### The Fermi velocity of WMo3 (P2/m) as a function of the strain along [001] under uniaxial stress

In this section I look for the strain along [001] under uniaxial stress that brings the Fermi velocity of WMo3 (P2/m) to 6.999 ×10⁵ m/s, within 0.007 ×10⁵ m/s, with calculations done in GPAW at the PBEsol level. Only the settings -0.75, 0, +0.75 and +1.5 % were available for the runs.

A first run was made at 0 % and gave 7.115 ×10⁵ m/s. Since the value is too high and a single run cannot tell which direction to move in, a second run at −0.75 % was needed, and it gives 7.135 ×10⁵ m/s.

The previous step went the wrong way, and so the next run at +0.75 %, on the other side, gives 7.068 ×10⁵ m/s. The last step went in the right direction but not far enough, so the next run was made further on at +1.5 %, which gives 7.003 ×10⁵ m/s. That is within the tolerance, so this run concluded the search.